## Search for the strain along [010] under uniaxial stress that yields a target transverse strain in Al4CoNi2Cu (Pmmm)

The strain along [010] under uniaxial stress required for the transverse strain of Al4CoNi2Cu (Pmmm) to reach 0.822 %, within a tolerance of 0.080 %, is located by a series of PBEsol runs in VASP. The accessible settings were limited to -2, -1, +1 and +2 %, and no intermediate values were considered.

At +1 %, a value of -0.380 % is obtained. The current value was too low. Given that a crystal that is stretched in one direction usually shrinks across it, a run at -1 % was carried out, and 0.404 % was found. The target is estimated at roughly -2.1 % by a straight line through the last two points. The calculation is performed at the nearest available setting, -2 %, giving 0.814 %. The target of 0.822 % is thus met within the tolerance, and no further runs were required.

The calculations described above are collected below, ordered as they were performed.

```
strain (%)  transverse strain (%)
1                          -0.380
-1                          0.404
-2                          0.814
```